# Finding the pressure that gives NiCu5Sn2 (Amm2) a target lattice parameter a

The target is a lattice parameter a of 4.2846 Å for NiCu5Sn2 (Amm2), with a tolerance of 0.0040 Å. We vary the pressure and compute each setting with PET-OMat-S in UPET 0.3.1. Runs are possible only at 0, 2.5, 5, 7.5 and 10 GPa, and the search therefore stays within this set.

At 0 GPa, the first calculation yields 4.3070 Å. So far the value is too high. We know that pressure usually shortens the lattice parameters. The next run therefore uses 5 GPa and returns 4.2644 Å.

A straight line through the last two runs reaches the target at about 2.6 GPa. The nearest available setting is 2.5 GPa, and it gives 4.2851 Å. The value falls within the tolerance. We stop the search.

We collect every run from the steps above in the following table, in the order of execution.

```
pressure (GPa),a (Å)
0,4.3070
5,4.2644
2.5,4.2851
```